# Searching among films with (110) faces for a chosen ionisation energy

We seek a crystal with an ionisation energy of 7.226 eV, within 0.100 eV, among 14 films with (110) faces. Each candidate is calculated in turn with PBE, using VASP. Before these calculations, all structures had been relaxed with PBEsol. Previous calculations have determined the band gap of all candidates. The table gives these results.

```
candidate      crystal structure                     film  band gap (eV)
CuCl(110)            zinc blende                    9.4 Å           1.16
GaInP2(110)               Pmn2_1                   10.7 Å           1.22
Al3Sb2P(110)              Cmc2_1                   12.5 Å           1.24
Mg2As2O7(110)               C2/m                   10.2 Å           3.48
MgV2O6(110)                 C2/m                    6.5 Å           2.56
CsCl(110)              rock salt                    7.3 Å           3.96
NaLiCl2(110)              P4/mmm                   10.7 Å           5.38
SrCaF4(110)                    –   8 Å, Ca at the surface           5.62
SiGe(110)                   C2/c          9.9 Å, H-capped           1.35
MgO(110)                       –  10 Å, Mg at the surface           2.08
CdGeP2(110)                I-42d                    6.1 Å           0.61
Sn(110)                  diamond          9.2 Å, H-capped           0.61
Sc2Si2O7(110)               C2/m                   15.2 Å           4.12
BP(110)              zinc blende                    6.4 Å           0.62
```

Among films with (110) faces, the band gap and the ionisation energy mostly rise together, according to earlier results. The search uses this relation.

First, CuCl(110) is examined. Its ionisation energy is 5.233 eV.

The value falls short of the target, so the search moves to a larger band gap. The next candidate, Sc2Si2O7(110), has 4.12 eV. It yields 7.201 eV.

This crystal is therefore the one sought, and the search ends.